# Searching films that contain gallium for a target ionisation energy

There are 11 films that contain gallium to choose from. We want an ionisation energy of 5.26 eV, with a tolerance of 0.03 eV. The unnamed code computes one candidate at a time with r2SCAN+rVV10. Each candidate's band gap was calculated before. The values are listed here.

| candidate | crystal structure | film | band gap (eV) |
|---|---|---|---|
| Ga3As2P(100) | I-4m2 | 10.0 Å | 1.0 |
| AlGa3PN3(010) | Cm | 5.0 Å | 1.7 |
| GaAg2BS4(100) | I-4 | 13.7 Å | 1.5 |
| Y2ScGaN4(11-20) | R3m | 4.9 Å | 0.6 |
| GaInAs2(11-20) | P3m1 | 10.4 Å | 1.3 |
| SrAlGaSe4(101) | P4/nbm | 9.6 Å | 2.4 |
| InGaZnO4(11-20) | R3m | 5.0 Å | 1.5 |
| AlGaIn3P5(010) | Cm | 4.0 Å | 2.2 |
| TaGaO4(010) | P2/c | 11.2 Å | 3.7 |
| Al4GaP5(100) | Imm2 | 7.8 Å | 1.7 |
| Al3GaP2N2(11-20) | P3m1 | 7.0 Å | 1.8 |

For films that contain gallium, band gaps and ionisation energies mostly rise together in earlier results. So a larger band gap points to a higher ionisation energy. The choice follows this rule.

The first calculation is for Y2ScGaN4(11-20). It yields 3.41 eV.

The value is too low. We choose AlGaIn3P5(010), whose band gap is larger, at 2.2 eV. It returns 5.79 eV.

The linear estimate from the last two results is a band gap of about 1.8 eV. The closest remaining candidate is Al3GaP2N2(11-20), with 1.8 eV. Its result is 5.53 eV.

A linear estimate asks for a band gap of about 1.4 eV. Of the remaining crystals, GaInAs2(11-20) is nearest, with 1.3 eV. This gives 5.27 eV.

This crystal meets the target of 5.26 eV. The search stops here.